Biaxial strain in the (001) plane as a route to a target minimum direct gap in Al5As4P (I-4)

Calculations with PBE in CP2K 2026.2 are used to find the biaxial strain in the (001) plane at which Al5As4P (I-4) has a minimum direct gap of 1.894 eV. A deviation of up to 0.020 eV is accepted. Only -4.5, -3, -1.5 and 0 % are possible as settings for the runs.

The search starts at 0 %. The result is 2.019 eV. An end setting was tried first, and the value it gave lies above the target. The remaining candidates are therefore all on one side. -1.5 % is next and yields 1.892 eV. This is within the tolerance, and the search ends after two runs.